### Finding the share of S replaced by Se that gives PbSnS2 (single layer) a chosen mean nearest-neighbour distance

For PbSnS2 (single layer) we are looking for the share of S replaced by Se that gives a mean nearest-neighbour distance of 2.658 Å, with a tolerance of 0.006 Å. The calculations use PBEsol in the unnamed plane-wave code. Keep in mind that runs are possible only at 0, 25, 50, 75 and 100 %, and at no other setting.

The first run is at 0 %, and it gives 2.596 Å. Since the first run sat at one end of the range and its value was already too low, there is only one direction left to go. So we move to 50 %, which gives 2.657 Å. This result is close enough to the target of 2.658 Å, which ends the search.